The question is which share of Cl replaced by Br brings the density of BeCl2 (Ibam) to 2.96 g/cm³ within 0.07 g/cm³. I calculate this with PBE+D3(BJ) in VASP. The available settings are 0, 25, 50, 75 and 100 %, and I have no runs between them.

I start at 75 %, which gives 3.19 g/cm³. The result lies above the target, but the direction is not yet clear from one run, so I try 100 %. That gives 3.55 g/cm³.

A linear estimate from the last two runs puts the target near 59 %, so I run at 50 %, the closest available setting. It gives 2.82 g/cm³. None of the available settings gives a result within the tolerance. The target of 2.96 g/cm³ sits between the values for 50 % and 75 %, which are neighbours. Of the two, 50 % is closer, at 2.82 g/cm³. Drawing a straight line between them, I estimate the target at about 59 %.